We look for the biaxial strain in the (0001) plane that brings the band gap of AlBN2 (R3m) to 2.94 eV within 0.02 eV, using LDA in VASP 6.6.1. The set of possible settings consists of -1.5, 0, +1.5 and +3 % and nothing in between.

We start at 0 % and obtain 2.80 eV.

The result lies below the target. To find the direction, we run at +1.5 %, which yields 2.93 eV.

The result meets the target 2.94 eV within the tolerance, and we stop here after two runs.